**Finding the share of S replaced by Se that gives NaInS2 (R-3m) a chosen volume per atom**

The question here is which share of S replaced by Se sets the volume per atom of NaInS2 (R-3m) to 21.387 Å³, within 0.200 Å³, and we answer it with PBEsol calculations in VASP. The available settings are 0, 25, 75 and 100 %, and no others.

Our first run uses 100 % and returns 23.807 Å³.

A first result above the target at the outermost setting leaves only one direction open. The search therefore turns to 75 % and finds 23.017 Å³.

The last two runs, joined by a straight line, point to about 23 %. At 25 %, the nearest available setting, the result is 21.482 Å³.

With this value inside the tolerance, no further run is needed.